### Screening crystals of space group Pm-3m for a chosen volume per atom

We now ask which of 13 crystals of space group Pm-3m has a volume per atom of 11.41 Å³, within 1.00 Å³, calculating the volume per atom for one candidate at a time with PBE+D3(BJ) in VASP. For each candidate the mean atomic mass is already known, as the following table shows.

```
candidate  mean atomic mass (u)
Au                          197
CdSe4                        86
Br                           80
Li3BrO                       23
Ca                           40
Li3HSe                       20
K                            39
P                            31
C4N                          12
B                            11
Li                            7
CaB6                         15
Ti3AlC                       37
```

Earlier results for crystals of space group Pm-3m show that those with a higher mean atomic mass mostly have a larger volume per atom, and this guides our choice among the candidates.

The first candidate is Ti3AlC, and the calculation gives a volume per atom of 14.10 Å³.

As the last result is too high, we pick P, whose mean atomic mass of 31 u is lower, and find 13.92 Å³.

Since the result is too high, Li3BrO comes next. Its mean atomic mass of 23 u is lower. The calculation gives 11.82 Å³.

This crystal thus meets the target of 11.41 Å³ within the tolerance, and the search is complete after three runs.